At what share of Fe replaced by Co does the density of Fe (bcc) reach 8.202 g/cm³, within 0.020 g/cm³? We answer this with calculations using PET-OMat-S in UPET. Only the following settings are available for runs: 0, 25, 50, 75 and 100 %.

At 100 %, the starting point, the result is 8.890 g/cm³.

The result at the extreme setting exceeds the target, which leaves settings on a single side. Of these, 50 % is the next to run, and it returns 8.302 g/cm³.

Still short of the target, we go on in the same direction to 25 %, which yields 8.194 g/cm³.

The result at 25 %, 8.194 g/cm³, is close enough to 8.202 g/cm³, and we stop after three runs.

For the exact value of 8.202 g/cm³, interpolation between the runs gives a setting of about 26.9 %.